Which biaxial strain in the (0001) plane brings the volume per atom of Pb2SeS (R-3m) to 29.70 Å³, give or take 0.06 Å³? Runs with PBE in VASP settle it. The available runs cover 0, +1.5, +3 and +4.5 % and nothing in between.

Starting from +3 %, the calculation gives 29.33 Å³. The value so far is too low. Since stretching a crystal usually gives it more volume, the next setting to try is +4.5 %, which gives 29.70 Å³. With the target reached within the tolerance, no further runs are needed. In total the search took two runs.